To identify a crystal with a minimum direct gap of 3.18 eV (tolerance 0.20 eV) among 12 crystals that contain potassium, PBEsol calculations were run in CP2K 2026.2 for one candidate at a time. The search was guided by the known mean atomic mass of each candidate, given in the table below.

| candidate | structure | mean atomic mass (u) |
|---|---|---|
| K2S | antifluorite | 36.8 |
| K2TaNbO6 | C2 | 44.8 |
| KHf2BiO6 | P4/mmm | 70.1 |
| KBaHfNbO6 | F-43m | 54.4 |
| K3BiO3 | P2_13 | 53.5 |
| KNaF2 | R-3m | 25.0 |
| KF | rock salt | 29.0 |
| KAl2AgF8 | Cmmm | 29.4 |
| K2NaInAs2 | Ibam | 61.0 |
| KTaO3 | R-3 | 53.6 |
| KHf2AlO6 | Amm2 | 51.9 |
| Rb2K3Cl5 | C2/m | 46.5 |

Earlier results for crystals that contain potassium had shown a tendency for those with a higher mean atomic mass to have a smaller minimum direct gap, and the search made use of this.

1. The initial candidate, KNaF2, gave a minimum direct gap of 6.12 eV.
2. Since the value exceeded the target, the next candidate had a higher mean atomic mass. This was KHf2AlO6 (51.9 u), which gave 3.49 eV.
3. From the last two results, a straight line indicated a mean atomic mass of about 55.1 u. Of the crystals not yet calculated, KBaHfNbO6 (54.4 u) was closest and gave 2.29 eV.
4. As the last result was too low, the search moved to a lower mean atomic mass and took K3BiO3 (53.5 u), giving 3.24 eV.

With this result, the crystal that was looked for had been found.